The question addressed is which of 9 crystals of space group Pm reaches a minimum direct gap of 0.9 eV, within 0.1 eV. The minimum direct gap is obtained candidate by candidate from PBEsol calculations in Quantum ESPRESSO 7.5.

The candidates and their formation energy, as known from earlier calculations, are given in the table below.

```
candidate    formation energy (eV/atom)
CdZnS2                          -0.6985
ScAl3In4N8                      -0.7127
Mg2Zn3Cd3O8                     -1.5639
BaTi2PbO6                       -2.8118
HfTi3O8                         -3.1757
ScGaIn2N4                       -0.5667
Zr2SiN4                         -1.2433
ScAl2BN4                        -1.2797
TiCdH2O4                        -1.8685
```

For crystals of space group Pm, earlier results indicate that the minimum direct gap is mostly smaller where the formation energy is higher. This trend is used to choose the next candidate.

Starting with TiCdH2O4, one obtains a minimum direct gap of 2.6 eV. This is too high, so a crystal with a higher formation energy is taken next. The choice is ScGaIn2N4, with a formation energy of -0.5667 eV/atom, and it gives 1.0 eV. This result matches the target within the tolerance, so the crystal is the one being looked for. The search required two runs.